### Selecting from films that contain nitrogen a crystal with a required electron affinity

Which of 9 films that contain nitrogen has an electron affinity of 1.811 eV, within 0.050 eV? To find out, the electron affinity was calculated for one candidate after another with PBE0 in the unnamed plane-wave code. The crystal structures had already been relaxed with PBEsol before these calculations were done.

The following table shows the band gap of each candidate, which was obtained in earlier calculations.

```
candidate         crystal structure    film  band gap (eV)
Sc3InN4(11-20)                 R-3m   8.0 Å          2.074
Sc2AlInN4(11-20)               R-3m   7.9 Å          2.317
YScInN3(11-20)                 P3m1  10.0 Å          2.600
ScAlN2(110)                  P4/mmm  17.2 Å          2.893
ScInN2(110)                  P4/mmm   4.5 Å          1.440
GaIn3N4(11-20)                  R3m   8.6 Å          2.032
NaScZn4N4(100)                 P2/m  17.3 Å          2.673
Si2N2O(110)                  Cmc2_1   9.4 Å          5.876
Ca2VN3(001)                    C2/c   5.7 Å          3.398
```

The choice of candidates was guided by earlier results for films that contain nitrogen, in which a larger band gap is mostly accompanied by a smaller electron affinity. The calculation for ScAlN2(110), the first candidate, gives 1.610 eV. The result falls short of the target, so YScInN3(11-20) was chosen for its smaller band gap (2.600 eV). It gives 1.904 eV. Based on a straight line through the last two results, the band gap needed is about 2.693 eV. The closest remaining candidate is NaScZn4N4(100) (2.673 eV), giving 1.768 eV. This is close enough to 1.811 eV to meet the tolerance, so this crystal is the one that was wanted.